# Searching crystals that contain tungsten for a target density of states near the Fermi level

Among 11 crystals that contain tungsten, which one has a density of states near the Fermi level of 0.41 states/eV per atom, to within 0.02 states/eV per atom? Each candidate is calculated in turn with r2SCAN, using GPAW. We already know the mean atomic mass of all the candidates. The values are listed below.

| candidate | structure | mean atomic mass (u) |
|---|---|---|
| PtIrRuW | Pmm2 | 168 |
| NbW2Mo2 | Cm | 130 |
| NbWGe4 | C2/m | 95 |
| TaWC2 | P4/mmm | 97 |
| WAs2 | I4/mcm | 111 |
| NbWO4 | I-4m2 | 57 |
| HfWC2 | Pmm2 | 97 |
| Zr3WN4 | P-6m2 | 64 |
| TaNbWC3 | P3m1 | 82 |
| Ta2W3N5 | Cm | 98 |
| AlW | P3m1 | 105 |

For crystals that contain tungsten, previous calculations suggest that the mean atomic mass and the density of states near the Fermi level tend to rise together. We choose the next candidate on that basis. For PtIrRuW, the first candidate, the calculated density of states near the Fermi level is 0.80 states/eV per atom. This is too high, so the next candidate should have a lower mean atomic mass: Ta2W3N5, with 98 u. It gives 0.42 states/eV per atom. That matches the target of 0.41 states/eV per atom within the tolerance, and the search is complete after two runs.